# Biaxial strain in the (010) plane and the mean nearest-neighbour distance of NaLaZr2O6 (Pmma)

Calculations with r2SCAN in VASP show at which biaxial strain in the (010) plane the mean nearest-neighbour distance of NaLaZr2O6 (Pmma) comes to 2.155 Å, within 0.002 Å. We can compute results at 0, +1.2, +2.4 and +3.6 %, and at no other setting.

We start at 0 %. The result is 2.138 Å. The current result is too low. Because stretching a crystal usually moves its atoms apart, the search turned to +1.2 %, which gave 2.148 Å. The last two runs suggest, on a straight line, about +2.0 %. So the next run is at +2.4 %, the nearest setting. It gives 2.159 Å. No setting meets the target of 2.155 Å. It falls between the results for +1.2 % and +2.4 %, which are neighbours. Both miss the tolerance. +2.4 % comes closest, at 2.159 Å. Linear interpolation places the target near +2.0 %.